The biaxial strain in the (010) plane is varied until the band gap of BaTiO3 (Amm2) lies within 0.005 eV of 3.740 eV. The band gap is obtained with HSEsol in VASP. All crystal structures had previously been relaxed using PBE. Only the settings -4.5, -3, -1.5 and 0 % are available for calculation.

A first calculation at -3 % gives 3.672 eV. Too low a value results. A second run at 0 % is made to find the direction and gives 3.738 eV. The deviation from 3.740 eV is within the tolerance. In total, the search took two runs.